We want the share of Ga replaced by Al at which the lattice parameter c of Ga2InAs3 (I-4m2) comes to 17.4503 Å, give or take 0.0030 Å, and we are finding it with PBEsol in the unnamed code. Runs are only possible at 0, 25, 50, 75 and 100 %.

First up is the run at 100 %, which gives 17.4272 Å. A value that is too low from the very end of the range narrows things down to one side. Our next run therefore used 75 %, and it returned 17.4438 Å. Right direction, not far enough yet. Going on to 25 %, we get 17.4679 Å. Following a straight line through the last two runs, the target should be near 62 %. At 50 %, the nearest setting available, we get 17.4605 Å. The search ends without a match. The target of 17.4503 Å falls between the results for 50 % and 75 %, two neighbouring settings, yet both miss the tolerance. 75 % comes closest at 17.4438 Å, and interpolating linearly puts the target at roughly 65 %.